# Which pressure brings Cu (fcc) to the wanted volume per atom

To find the pressure at which the volume per atom of Cu (fcc) comes to 11.34 Å³ (within 0.01 Å³), I did a series of r2SCAN calculations with the unnamed plane-wave code. For the setting itself, the options are limited to 0, 1.5, 3 and 4.5 GPa.

I started at 0 GPa, which gave 11.45 Å³. With the current value too high, and given that pressure lowers the volume per atom, the sensible next step was 3 GPa. It produced 11.25 Å³. A straight line through the last two runs reaches the target at about 1.6 GPa. The nearest setting available is 1.5 GPa, which gave 11.34 Å³. This lands close enough to the target of 11.34 Å³, and the search ended after three runs.